Using PBEsol in VASP 6.6.1, we calculate the electron affinity of 13 single layers one at a time until one comes to 4.560 eV, within 0.100 eV. The geometries were not relaxed in this step, but earlier with PBE. Before starting, we gather the band gaps of the candidates from earlier calculations, as shown in the table below.

```
candidate,band gap (eV)
WMoTe4,1.070
WMoS4,1.713
TlI,2.680
In2TlI3,2.193
WMoO4,1.059
ZrMoS4,0.000
BiSb3Te6,0.543
Ga2In4Se3S3,1.449
As2S3,2.249
As2SeS2,1.950
NbMoS4,0.000
Mg2ZnCl6,4.660
WMoSe4,1.466
```

To choose the next candidate, we rely on a trend seen in earlier results for single layers: a larger band gap mostly comes with a smaller electron affinity. Starting with NbMoS4, we get 5.886 eV. That is too high, so next comes a crystal with a larger band gap: WMoSe4, whose band gap is 1.466 eV. It gives 3.816 eV. Drawing a straight line through the last two points, we expect the target at a band gap of roughly 0.939 eV. WMoO4, with 1.059 eV, is nearest among those left. Its result is 5.505 eV. Going by a linear estimate through the last two results, the target lies at a band gap near 1.287 eV. Among the remaining crystals, Ga2In4Se3S3 is closest with 1.449 eV, and it gives 4.604 eV. The value agrees with the target within the tolerance, and the search is complete after four runs.